A target shear modulus among crystals of space group P1 that contain nitrogen

The target is a shear modulus of 161.3 GPa, with a tolerance of 3.0 GPa, and the candidates are 11 crystals of space group P1 that contain nitrogen. Their shear modulus is calculated one by one with PET-MAD-S 1.6+D3(BJ) in UPET 0.3.1. For each candidate, the mean nearest-neighbour distance is already known from earlier calculations. These values are listed below.

```
candidate      mean nearest-neighbour distance (Å)
Zr2Zn4SiGeN8                                 1.885
Al3GaB2N6                                    1.690
MgZnSiGeN4                                   1.842
ZrZn4SiGeSnN8                                1.885
Al2Ga3InN6                                   1.917
YAl6GaIn4N12                                 1.942
MgZn3Si2Ge2N8                                1.839
Mg3ZnSi2Ge2N8                                1.846
Sc5Ga2InN8                                   2.033
Y2AlGa2InN6                                  1.985
ScAl3B2N6                                    1.703
```

Earlier results suggest a useful rule for crystals of space group P1 that contain nitrogen: where the mean nearest-neighbour distance is larger, the shear modulus is mostly lower. The search followed this rule in choosing candidates.

1. The first candidate is Al2Ga3InN6, and its shear modulus comes out as 105.8 GPa.
2. With the result too low, Al3GaB2N6 is chosen next for its smaller mean nearest-neighbour distance of 1.690 Å. It gives 161.9 GPa.

This crystal is therefore the one that was sought, found after two runs.